Selecting a crystal with a target Debye temperature from crystals that contain aluminium

We searched 14 crystals that contain aluminium for a crystal whose Debye temperature equals 305.7 K to within 20.0 K, calculating one candidate at a time with MACE-MPA-0 in MACE 0.3.16.

Earlier calculations had given the volume per atom of every candidate. These values are collected in the following table.

```
candidate    structure  volume per atom (Å³)
Ti4Al6Co7        Im-3m                  13.5
AlIn3SbAsP2         Cm                  27.8
AlFeO3             R3c                   9.7
Al8P7N             R3m                  19.4
Sc2AlGaP4         P3m1                  23.6
TiAl3           I4/mmm                  15.6
MgAl           WC type                  19.7
AlIn2N3          I-4m2                  14.0
AlCo         CsCl type                  11.6
AlGa5SbAs5        P3m1                  24.6
RbAlGeO4          P6_3                  16.7
MgAl2Ga          I-4m2                  17.9
MgAl7            P-6m2                  17.2
AlCuPt6         P4/mmm                  14.9
```

Candidates were selected using the trend found earlier for crystals that contain aluminium: a larger volume per atom mostly came with a lower Debye temperature.

For TiAl3, the first crystal calculated, the result was 661.5 K. Since the value exceeded the target, the next candidate had a larger volume per atom. This was AlIn3SbAsP2 (27.8 Å³), which gave 255.7 K. The straight line through the previous two results reached the target at a volume per atom of about 26.3 Å³. Among those left, AlGa5SbAs5 was nearest, at 24.6 Å³, and its result was 281.5 K. A linear estimate from the two most recent results put the target near a volume per atom of 21.6 Å³. The closest remaining candidate was MgAl, with 19.7 Å³, which yielded 373.4 K. A straight line through the last two results placed the target at a volume per atom of about 23.3 Å³. Of the remaining candidates, Sc2AlGaP4 came closest (23.6 Å³) and gave 323.5 K. This crystal met the requirement, and the search ended after five runs.